**Locating a prescribed formation energy within crystals that contain chromium**

Which of 11 crystals that contain chromium has a formation energy of -0.19 eV/atom, within 0.04 eV/atom? The formation energy is calculated with PBE in GPAW, one candidate at a time.

Each candidate has a mean nearest-neighbour distance from earlier calculations. These are listed below.

| candidate | structure | mean nearest-neighbour distance (Å) |
|---|---|---|
| VCr2N3 | R32 | 2.031 |
| Cr3Ge | Pm-3n | 2.360 |
| TiCr2Ge6 | C222 | 2.591 |
| CrMoC2 | R-3m | 2.105 |
| Nb2CrN3 | Immm | 2.119 |
| CrWB8 | C2/m | 1.838 |
| Cr3Co3Bi2 | P-6m2 | 2.474 |
| CrN | WC type | 2.020 |
| TiCrN2 | P4/mmm | 2.091 |
| CrAs | NiAs type | 2.533 |
| MnCr3GaIn | P4mm | 2.495 |

The search is guided by earlier results for crystals that contain chromium, in which a larger mean nearest-neighbour distance mostly came with a higher formation energy.

Run 1: TiCrN2, with a formation energy of -1.06 eV/atom. Since the value is below the target, the search moves to a larger mean nearest-neighbour distance. TiCr2Ge6, at 2.591 Å, yields -0.08 eV/atom. A straight line through the last two results puts the target at a mean nearest-neighbour distance of about 2.535 Å. Of the remaining candidates, CrAs comes nearest (2.533 Å) and gives -0.17 eV/atom. The search ends with this crystal.